Among 12 crystals that contain aluminium, one is sought whose minimum direct gap equals 0.61 eV to within 0.06 eV. Calculations with PBEsol+D3(BJ) in GPAW 26.7.0 are made for a single candidate at a time. The crystal structures were relaxed beforehand with r2SCAN, a different method from the one used for the values here.

The search is guided by the mean atomic mass, which is already known for all candidates:

```
candidate	mean atomic mass (u)
Al3GaSb4 (Cc)	79.71
Al2InSbP2 (Imm2)	58.75
Al2Ga2InN5 (Cm)	37.83
AlGa3P4 (Cm)	45.01
Al2Ga2InSb5 (Cm)	91.70
Al2Ga2InP5 (Cm)	46.31
Al4GaP5 (I-4)	33.25
Al6AsP5 (Cm)	32.64
Al6SbAs4P (P3m1)	51.19
Al6SbAsP4 (C222)	40.21
AlGaIn2S5O (Cm)	50.26
Al2Ga2InAs5 (Cm)	68.28
```

Earlier results for crystals that contain aluminium show that those with a higher mean atomic mass mostly have a smaller minimum direct gap, and this guides the choice of candidates.

Al6SbAsP4 is taken first, and its minimum direct gap is 1.07 eV.

Since the result is above the target, Al6SbAs4P is chosen next for its higher mean atomic mass of 51.19 u. Its result is 0.55 eV.

This meets the target of 0.61 eV to within tolerance, and the search among the crystals ends.